We searched 15 crystals of space group I4mm that contain lead for one with a volume per atom of 28.6 Å³ (within 0.7 Å³). Candidates were calculated one after another with PBE in GPAW.

The candidates and their already known mean atomic masses were as follows.

```
candidate   mean atomic mass (u)
LaAlPbO4                   62.44
MgTi2PbO6                  42.32
BaCdPbO4                   74.42
BaNi2GePb                 106.91
CdPb2Te2Se                143.50
BaTi2PbO6                  53.63
PbSbBrO2                   88.17
Ti2GePbO6                  47.16
MgPb2Te2Se                128.81
Na6PbO5                    35.43
TiSnPb2O6                  67.70
ZnPb2Te2Se                135.66
CaTi2PbO6                  43.90
ZrTiPb2O6                  64.95
HgPb2Te2Se                158.19
```

Among crystals of space group I4mm that contain lead, a higher mean atomic mass had mostly gone with a larger volume per atom in earlier results, and we chose candidates accordingly.

1. First calculated was BaCdPbO4, with a volume per atom of 16.8 Å³.
2. The value was below the target. We moved to a higher mean atomic mass and took CdPb2Te2Se (143.50 u), which gave 31.3 Å³.
3. From a linear estimate through the last two results, the target lay near a mean atomic mass of 130.64 u. Of the candidates left, MgPb2Te2Se came closest with 128.81 u. It gave 30.8 Å³.
4. The value was above the target. We moved to a lower mean atomic mass and took BaNi2GePb (106.91 u), which gave 22.9 Å³.

The search was closed after four runs without finding a suitable crystal. To reach 28.6 Å³, the mean atomic mass would have had to lie between 106.91 u and 128.81 u, going by the rule and the results obtained. The untried candidates all fell outside this range. The closest value recorded was 30.8 Å³, for MgPb2Te2Se.